# A target maximum zone-centre phonon frequency without LO shift among crystals that contain carbon

The search covers 12 crystals that contain carbon and seeks a maximum zone-centre phonon frequency without LO shift of 506 cm⁻¹, within 100 cm⁻¹. The maximum zone-centre phonon frequency without LO shift of each candidate is calculated separately with r2SCAN+D3(BJ) in VASP 6.6.1. The table below lists the mean nearest-neighbour distance of every candidate, taken from earlier calculations.

| candidate | structure | mean nearest-neighbour distance (Å) |
|---|---|---|
| NaLiC2 | Imm2 | 1.8202 |
| SiGe2C | P-6m2 | 2.1105 |
| H4C9N2O | C2/m | 1.2035 |
| H5C5N3O | P-1 | 1.1476 |
| H3C4S | P2_1/c | 1.1978 |
| H10C15O2 | P-1 | 1.1502 |
| CdH6C2 | P2_1/c | 1.2089 |
| SnH9C3I | P2_1/m | 1.2862 |
| AgCNO | Cmcm | 1.4370 |
| HgH3CSO3 | C2/c | 1.3852 |
| GeC | P6_3/mmc | 1.8533 |
| SiC | rock salt | 2.0055 |

Within crystals that contain carbon, earlier results link a larger mean nearest-neighbour distance to a smaller value of maximum zone-centre phonon frequency without LO shift in most cases. The candidates are chosen accordingly.

The calculation for SnH9C3I, taken first, yields 3152 cm⁻¹. This result is too high, so the next candidate has a larger mean nearest-neighbour distance: SiGe2C, with 2.1105 Å. It gives 507 cm⁻¹. This crystal matches the target 506 cm⁻¹, so the search stops here after two runs.